### Among crystals of space group P4_2/nmc, a crystal with the wanted lattice parameter c

We are looking among 12 crystals of space group P4_2/nmc for one with a lattice parameter c of 6.3809 Å, to within 0.0800 Å. Each candidate is calculated separately with PBE in Quantum ESPRESSO. Below is the mean atomic mass of each candidate, known before the search starts.

| candidate | mean atomic mass (u) |
|---|---|
| ZrSe2 | 83 |
| HfS2 | 81 |
| HfO2 | 70 |
| Li6ZnO4 | 16 |
| Li6CdO4 | 20 |
| SnO2 | 50 |
| TiO2 | 27 |
| Li6HgO4 | 28 |
| ZrO2 | 41 |
| HfSe2 | 112 |
| ZrS2 | 52 |
| Li6CoO4 | 15 |

Earlier results tell us that for crystals of space group P4_2/nmc, the lattice parameter c is mostly larger when the mean atomic mass is higher. That guides the choice here.

We begin with HfO2 and obtain 5.2404 Å.

The result is below the target. We move to a higher mean atomic mass and pick HfSe2 (112 u), which gives 6.7652 Å.

That is too high, so next we take a crystal with a lower mean atomic mass: ZrSe2, whose mean atomic mass is 83 u. It gives 6.7249 Å.

Too high. The next candidate is HfS2, with a lower mean atomic mass of 81 u, and it gives 6.4275 Å.

This is close enough to the target of 6.3809 Å, and the search ends with this crystal after four runs.